Among 14 crystals that contain sulfur, which has a minimum direct gap of 2.070 eV, within 0.100 eV? To find out, we calculated the minimum direct gap of one candidate at a time with G0W0@PBE in VASP. The geometries entering these calculations come from a prior relaxation with PBEsol.

We list below the mean atomic mass of all candidates, which is known beforehand.

| candidate | structure | mean atomic mass (u) |
|---|---|---|
| ZnGaPS | R3m | 49.53 |
| NaBiS2 | R-3m | 74.02 |
| Zn2SeS | P3m1 | 60.45 |
| HfSnS4 | P2_1/m | 70.91 |
| ZrSO | P-4m2 | 46.43 |
| TiPbSO2 | P4mm | 63.83 |
| Na3SbS4 | I-43m | 39.87 |
| SrHfS3 | P4mm | 72.46 |
| Na3LiS4 | P-3m1 | 25.52 |
| Mg2TeS | P3m1 | 52.07 |
| Zn3SeS2 | P3m1 | 56.54 |
| NaLaSO | P4/nmm | 52.49 |
| BaCu2S2 | I4/mmm | 65.71 |
| Al4TeSeS2 | Pm | 47.33 |

In earlier results for crystals that contain sulfur, the mean atomic mass and the minimum direct gap mostly move in opposite directions, so that a higher mean atomic mass goes with a smaller minimum direct gap. We use this to pick candidates.

A first calculation for Mg2TeS gives 2.869 eV.

This is above the target, so we turned to TiPbSO2, whose mean atomic mass of 63.83 u is higher. Its result is 2.815 eV.

Since the result is too high, we moved to a higher mean atomic mass and calculated SrHfS3 (72.46 u), obtaining 2.106 eV.

With this result, the crystal is identified after three runs.